From 12 crystals of space group P3m1, a crystal is to be identified whose net spin moment per atom is 1.37 μB, within 0.05 μB. The net spin moment per atom is obtained one candidate at a time from r2SCAN calculations in VASP. Before these calculations, the structures were relaxed with PBE. The density of states near the Fermi level of each candidate is known from earlier calculations and is listed below.

| candidate | DOS within 0.2 eV of the Fermi level (states/eV per atom) |
|---|---|
| TiMoN2 | 0.40 |
| TiMoCN | 0.34 |
| Co2AgRh | 0.71 |
| V3Co2NiSi3 | 0.34 |
| VPbAsN | 0.41 |
| Co2AgIr | 0.73 |
| Co7Ir3 | 0.81 |
| NbCrW3N5 | 0.48 |
| InCoAu2Sb | 0.63 |
| CoCuPd | 0.79 |
| CrWN2 | 0.29 |
| FeNiPt | 0.80 |

Earlier results for crystals of space group P3m1 show that those with a higher density of states near the Fermi level mostly have a larger net spin moment per atom. This guides the choice of candidates.

1. The first candidate is V3Co2NiSi3, whose net spin moment per atom comes out as 0.11 μB.
2. The result lies below the target. The next choice is therefore Co7Ir3, whose density of states near the Fermi level of 0.81 states/eV per atom is higher. Its result is 1.46 μB.
3. The last two results suggest, by a linear estimate, a density of states near the Fermi level of about 0.78 states/eV per atom. CoCuPd is closest among those left, at 0.79 states/eV per atom. It yields 0.74 μB.
4. The value is too low. Taking FeNiPt next, whose density of states near the Fermi level is 0.80 states/eV per atom and thus higher, gives 1.36 μB.

This lies within the tolerance, and the crystal is accordingly the one sought.